The aim of this part of the work was to locate the biaxial strain in the (010) plane for which the strain normal to the plane of AlAuS2 (P4/mmm) equals 0.587 % within a tolerance of 0.100 %. The calculations were carried out with rev-vdW-DF2 in VASP 6.6.1. Since runs are possible only at -1, -0.5, +0.5 and +1 %, the answer is restricted to these values.

The search started from -1 %, which gives a value of 1.043 %.

It is known that a crystal that is stretched in a plane usually gets thinner across it. As the current result was too high, this pointed to -0.5 % as the next setting, and the run there gave 0.519 %. The result is thus within the tolerance, and the search concluded after two runs in total.